## MnFeNi5Pd (Immm): finding the biaxial strain in the (010) plane that gives a chosen density

At what biaxial strain in the (010) plane does the density of MnFeNi5Pd (Immm) reach 9.005 g/cm³, within 0.020 g/cm³? Calculations with MACE-MPA-0 in MACE 0.3.16 answer this question. Calculations can be run only at the settings -1.2, 0, +1.2 and +2.4 %.

We begin at 0 %. The result is 8.861 g/cm³. The current value is too low. Since stretching a crystal usually lowers its density, the setting should move accordingly. The next run uses -1.2 %. Its value is 8.992 g/cm³. This value is close enough to the target of 9.005 g/cm³. No further run is needed.